### A crystal of required volume per atom, sought among crystals of space group P6/mmm

Among 16 crystals of space group P6/mmm, one is sought whose volume per atom lies within 0.8 Å³ of 15.4 Å³. The volume per atom is obtained candidate by candidate from SevenNet-l3i5 calculations in SevenNet 0.13.0. The mean atomic mass of each candidate is already known and is listed below.

| candidate | mean atomic mass (u) |
|---|---|
| TiB2 | 23 |
| TaAl2 | 78 |
| KAs4BrO6 | 43 |
| CoSn | 89 |
| NaCu2 | 50 |
| Sn | 119 |
| VB2 | 24 |
| BaAs2 | 96 |
| MgFeB4 | 21 |
| Cs2Zn3N2O | 63 |
| HfB2 | 67 |
| LaCu2 | 89 |
| LuYIr6B4 | 122 |
| Zr | 91 |
| CaSi2 | 32 |
| YMn6Sn6 | 87 |

For crystals of space group P6/mmm, earlier calculations indicate that the volume per atom is mostly larger where the mean atomic mass is higher. The selection of candidates follows this trend.

The search begins with HfB2, which gives 10.0 Å³. The result falls short of the target. The next candidate is therefore Zr, whose mean atomic mass is higher at 91 u, and it yields 22.9 Å³. A linear estimate from the last two results places the target near a mean atomic mass of 77 u. The closest remaining candidate is TaAl2, at 78 u, which yields 16.1 Å³. With the target of 15.4 Å³ met within the tolerance, the search ends here, after three runs, with this crystal.